# W4MoN5 (P-6m2): tuning the mean nearest-neighbour distance through the strain along [0001] under uniaxial stress

For W4MoN5 (P-6m2), the mean nearest-neighbour distance depends on the strain along [0001] under uniaxial stress. The aim is a mean nearest-neighbour distance of 2.178 Å, within 0.001 Å. We calculate it with PET-OMAD-S in UPET. Calculations are available only at the following settings: 0, +1, +2 and +3 %.

A first calculation at 0 % yields 2.172 Å. The current value is too low. We recall that stretching a crystal usually moves its atoms apart. This points to +1 % as the next setting, and the calculation gives 2.178 Å. That value falls within the tolerance, and the search stops here.